Ba2TiSnO6 (P4/mmm): locating the biaxial strain in the (110) plane that yields a chosen strain normal to the plane

Target for this series: a strain normal to the plane of -1.401 % for Ba2TiSnO6 (P4/mmm), within 0.200 %, by adjusting the biaxial strain in the (110) plane. Calculations are done with SevenNet-0 in SevenNet. Only the settings -3, -1.5, +1.5 and +3 % were available for the calculations.

A first calculation was made at -1.5 %. It gave 1.095 %. The present result is too high, and because a crystal that is stretched in a plane usually gets thinner across it, the appropriate side of the range is clear. The next run, at +1.5 %, returned -1.006 %. The last step went in the right direction but not far enough. The next run, at +3 %, gave -1.929 %. The target of -1.401 % is bracketed by the results for +1.5 % and +3 %, which are neighbours among the available settings. Both miss the tolerance, so no setting is accepted. The result for +1.5 % is the closest, at -1.006 %. By linear interpolation the target would be reached at about +2.1 %.